Searching crystals of the Cu3Au type for a chosen density of states near the Fermi level

Out of 15 crystals of the Cu3Au type, which one comes to a density of states near the Fermi level of 0.472 states/eV per atom, within 0.020 states/eV per atom? We check the candidates one after another with PBE in PySCF. The structures themselves were not relaxed in these calculations. That step had been done earlier with PBEsol.

Each candidate's mean atomic mass is known in advance, as the table shows:

| candidate | mean atomic mass (u) |
|---|---|
| InAg3 | 109.6 |
| Li3Si | 12.2 |
| LuPt3 | 190.1 |
| Fe3Si | 48.9 |
| GdPt3 | 185.6 |
| Al3Rh | 46.0 |
| Al3Ag | 47.2 |
| InPt3 | 175.0 |
| LiPt3 | 148.0 |
| LiAl3 | 22.0 |
| MnPt3 | 160.0 |
| MnNi3 | 57.8 |
| AgPt3 | 173.3 |
| Co3Ir | 92.3 |
| Al3Cu | 36.1 |

Among crystals of the Cu3Au type, a higher mean atomic mass has mostly gone together with a higher density of states near the Fermi level in earlier results. That helps decide which candidate to try.

1. First up is AgPt3, and its density of states near the Fermi level is 0.907 states/eV per atom.
2. The result is above the target, so we turn to a crystal with a lower mean atomic mass, namely Co3Ir (92.3 u), which gives 1.428 states/eV per atom.
3. So Co3Ir went the wrong way. The rule of thumb does not always hold, and the mean atomic mass is only part of the picture. Since the value is too high, we try Li3Si, which has a lower mean atomic mass of 12.2 u. Result: 0.483 states/eV per atom.

That matches the target of 0.472 states/eV per atom, so this crystal is the one the search was after.